A wanted maximum zone-centre phonon frequency without LO shift within a set of crystals of space group Pmm2

We have 9 crystals of space group Pmm2 and want one with a maximum zone-centre phonon frequency without LO shift of 382 cm⁻¹, give or take 7 cm⁻¹. The maximum zone-centre phonon frequency without LO shift is calculated with PET-OMat-S, using UPET, for one crystal at a time.

The table below lists the mean nearest-neighbour distance of each candidate, taken from earlier calculations.

```
candidate,mean nearest-neighbour distance (Å)
YHfNbAl,3.01
CoPtSi2,2.36
Ti2NbNiSi8,2.49
Zr2TiTaSi4,2.67
TaNb3N4,2.24
Zr2HfTaSi4,2.68
MnCo2Ni4Ru,2.52
Si2Sn3Pb3,2.78
Ru5Mo3,2.69
```

Earlier results for crystals of space group Pmm2 show that those with a larger mean nearest-neighbour distance mostly have a lower maximum zone-centre phonon frequency without LO shift. We use this to guide the choice. The search starts at Ru5Mo3, and the maximum zone-centre phonon frequency without LO shift we obtain is 223 cm⁻¹. Since we are below the target, we move to a smaller mean nearest-neighbour distance. The candidate is CoPtSi2 (2.36 Å), and it gives 388 cm⁻¹. This crystal meets the target of 382 cm⁻¹ within the tolerance, so it is the one we were looking for. The search took two runs.